This search asks which share of Se replaced by Te gives HfSe2 (CdI2 type) a lattice parameter a of 3.83 Å, with a tolerance of 0.01 Å. The answer comes from a series of calculations with PBE+D3(BJ) in VASP. Only 0, 25, 50, 75 and 100 % are available as settings for the runs, and any answer must be chosen from among them.

A first run at 50 % gives us 3.79 Å. The value is below the target. Since one run does not show the direction, we try 100 % next and get 3.88 Å. If we draw a straight line through the two most recent results, it meets the target near 72 %. We therefore run at 75 %, the closest available setting, and get 3.83 Å. This is close enough to 3.83 Å to count as a match, so no further runs are needed. In total we made three runs.